### Search over biaxial strain in the (100) plane for a target strain normal to the plane of Si3Ge4Sn3 (Cm)

At which biaxial strain in the (100) plane does the strain normal to the plane of Si3Ge4Sn3 (Cm) come to 1.034 %, to within 0.100 %? Calculations with PET-MAD-S 1.6 in UPET 0.3.1 are used to find out. Calculations are available only at the following settings: -1.6, -0.8, +0.8 and +1.6 %.

Run 1 at +0.8 % gives −0.571 %. Given that the present value is too low and that a crystal that is stretched in a plane usually gets thinner across it, the appropriate next setting is −0.8 %. It gives 0.468 %.

A linear estimate from the last two points puts the target near −1.67 %. The run at −1.6 %, the closest available setting, gives 1.015 %. The result is within the tolerance, so no further runs are needed. Total: three runs.